### Which of the crystals of space group R3m has the wanted minimum direct gap

We search 10 crystals of space group R3m for one with a minimum direct gap of 3.7 eV, within 0.1 eV. Each candidate is calculated separately with revTPSS in VASP 6.6.1. Geometries were taken from an earlier relaxation with rev-vdW-DF2.

The mean atomic mass of each candidate is already known:

```
candidate,mean atomic mass (u)
SnPbTeSe,133
NaScH2F2,18
SnBiSbTe4,137
KScH2F2,21
SnPb4Te4S,149
GeSb2Se4,90
GeBi2Te2Se2,129
ScInH2F2,33
GeBiSbS4,76
Ge4SnTe4S,95
```

We use a trend from earlier results for crystals of space group R3m: where the mean atomic mass is higher, the minimum direct gap is mostly smaller.

The first candidate is GeSb2Se4. Its minimum direct gap comes out as 0.3 eV. Below target. NaScH2F2 has a lower mean atomic mass, 18 u, and gives 3.8 eV. This is the crystal we wanted. We stop here.